Search of films that contain germanium by ionisation energy

Which of 15 films that contain germanium has an ionisation energy of 5.2 eV, within 0.1 eV? The ionisation energy is calculated for one candidate at a time, with PBE in GPAW. We already have the band gap of each candidate from earlier calculations. They are listed below.

```
candidate	crystal structure	film	band gap (eV)
Ge3N4(0001)	–	8 Å, N at the surface	0.7
Si3Ge2C(100)	Imm2	3.6 Å	0.8
Ge5Sn(110)	C2/m	7.9 Å, H-capped	1.3
GeSnTeS(11-20)	R3m	8.3 Å	0.9
Si2Ge(100)	I-4m2	5.9 Å, H-capped	1.5
Ge15As2N18(0001)	–	8 Å, As at the surface	0.9
SiGe4(001)	C2/m	5.5 Å, H-capped	2.0
SiGe4Sn(11-20)	P3m1	8.3 Å, H-capped	0.9
Si2GeC(11-20)	P3m1	8.7 Å	0.0
KNaGeF6(110)	F-43m	11.7 Å	5.2
Si3Ge(001)	C2/m	6.7 Å, H-capped	1.7
GeSnTeSe(11-20)	R3m	19.1 Å	0.5
SiGe5(11-20)	P3m1	6.1 Å, H-capped	1.3
Ge3C(11-20)	P3m1	7.3 Å	0.2
Si7Ge(010)	Cmm2	9.5 Å, H-capped	0.7
```

The rule for films that contain germanium is simple. A larger band gap mostly comes with a higher ionisation energy. So band gap guides the search.

Start with Si7Ge(010). The result is 4.6 eV.

That is too low. So a crystal with a larger band gap is next: Si2Ge(100), with 1.5 eV. It gives 4.8 eV.

Below the target. The next candidate, SiGe4(001), has a larger band gap of 2.0 eV. It gives 5.2 eV.

This crystal matches the target. The search ends.